## Selecting from crystals that contain phosphorus by target transverse speed of sound

One candidate at a time, the transverse speed of sound of 11 crystals that contain phosphorus is calculated with GFN1-xTB in tblite 0.8.0 until one comes to 2.910 km/s within 0.040 km/s. The table sets out the volume per atom of every candidate, as known from earlier calculations.

| candidate | volume per atom (Å³) |
|---|---|
| Al4GaAs4P (R3m) | 21.99 |
| In5AsP4 (Cm) | 26.86 |
| In5As3P2 (Imm2) | 27.40 |
| AlGaIn2P4 (Pm) | 23.88 |
| Al5As4P (Imm2) | 21.58 |
| AlInP2 (R3m) | 23.79 |
| B4P3N (Cm) | 10.43 |
| Al8As4P3N (R3m) | 20.27 |
| Al3In2P5 (R3m) | 23.37 |
| Al2AsP (R3m) | 21.44 |
| Al2GaIn2P5 (Cm) | 23.30 |

Among crystals that contain phosphorus, a larger volume per atom has mostly gone with a lower transverse speed of sound in earlier results. The choice follows this. The search starts with In5AsP4, which gives 2.196 km/s. The result falls short, so a smaller volume per atom is tried: AlInP2, at 23.79 Å³, gives 2.879 km/s. AlInP2 meets the target with 2.879 km/s, after two runs.